## The biaxial strain in the (0001) plane required for a target mean nearest-neighbour distance in YB2 (P6/mmm)

To locate the biaxial strain in the (0001) plane that brings the mean nearest-neighbour distance of YB2 (P6/mmm) to 2.1394 Å (tolerance 0.0030 Å), we carried out a series of r2SCAN calculations with the unnamed plane-wave code. Calculations are available only at the following settings: -3.6, -2.4, -1.2 and 0 %.

The first run, at 0 %, gives 2.1745 Å.

It is known that stretching a crystal usually moves its atoms apart. As the value so far was too high, the search moved to -1.2 %, where the result was 2.1563 Å.

From a linear estimate based on the last two runs, the target should be reached near -2.3 %. The run at -2.4 %, the nearest available setting, gives 2.1384 Å.

The tolerance is thus satisfied, and the search terminates after three runs.